**Finding the pressure that gives a target density for ScZn2Se3F (P-6m2)**

Question: at what pressure does the density of ScZn2Se3F (P-6m2) reach 6.13 g/cm³, within 0.02 g/cm³? I answered this with PBEsol calculations in Quantum ESPRESSO 7.5. The setting can only take the values 0, 2, 4 and 8 GPa.

At 8 GPa the result is 6.45 g/cm³. The value so far is too high. Since pressure raises the density, the next setting to try is 4 GPa, which gives 6.23 g/cm³.

From a linear estimate the target lies at about 2.2 GPa, so next is 2 GPa, the closest available. It gives 6.12 g/cm³. The target was 6.13 g/cm³, and this result is within the tolerance, which ends the search.